Search for the strain along [11-20] under uniaxial stress that brings the volume per atom of BaSi2 (CdI2 type) to 25.665 Å³, within 0.020 Å³, using r2SCAN calculations in GPAW 26.7.0. Possible settings for the runs: -1.6, -0.8, 0, +0.8 and +1.6 % only.

Run 1, at -1.6 %, gives 25.555 Å³. The result is too low, and stretching a crystal usually gives it more volume. Moved to -0.8 % accordingly, which gives 25.652 Å³. That meets the target of 25.665 Å³ within tolerance. No further runs needed.